I wanted to find out which of 11 crystals that contain nitrogen had an effective electron mass of 0.24 mₑ, within 0.03 mₑ. The candidates were calculated one at a time with vdW-DF-cx in SIESTA. The following table gives the minimum direct gap of the candidates, which had been calculated earlier.

```
candidate     structure  minimum direct gap (eV)
AlBAsN            P-6m2                    0.726
AlGaB2N4           Amm2                    3.214
GaAlN2               Cm                    2.926
Y2ScAlN4           Cmmm                    0.366
HfBN2Cl           I-4m2                    3.098
BN             P6_3/mmc                    3.179
Ga3P2N           Cmc2_1                    1.472
YSc6InN8           Cmmm                    0.390
HfZn4Si2GeN8         P1                    2.939
BN                P-6m2                    4.200
Sc2AlInN4        P4/mmm                    0.830
```

Since earlier results for crystals that contain nitrogen mostly paired a larger minimum direct gap with a larger effective electron mass, this was used to decide which candidate to try.

For the first candidate, AlGaB2N4, the effective electron mass was 0.47 mₑ. To bring the value down, a candidate with a smaller minimum direct gap was needed. The choice was GaAlN2, at 2.926 eV, and its result was 0.24 mₑ. Since this was close enough to 0.24 mₑ, this crystal was the one looked for and the search ended after two runs.